It was to be found at which share of Nb replaced by Ta the longitudinal speed of sound of Nb (bcc) comes to 4.52 km/s, within 0.05 km/s. For this, calculations were run with PET-OMAD-S in UPET 0.3.1. Only 0, 25, 50, 75 and 100 % are available as settings for these runs.

A value of 3.65 km/s was obtained from the first run, at 75 %. Too low a value was obtained, and one run does not show which way to go. A second run at 50 % gave 3.80 km/s.

The direction was right but the step too short, so the search went on to 25 %, which gave 4.09 km/s. The step brought the value closer, but not close enough, so 0 % was tried next, further in the same direction. It gave 4.49 km/s. The target is met at 0 %, where 4.49 km/s was obtained. Four runs were needed in all.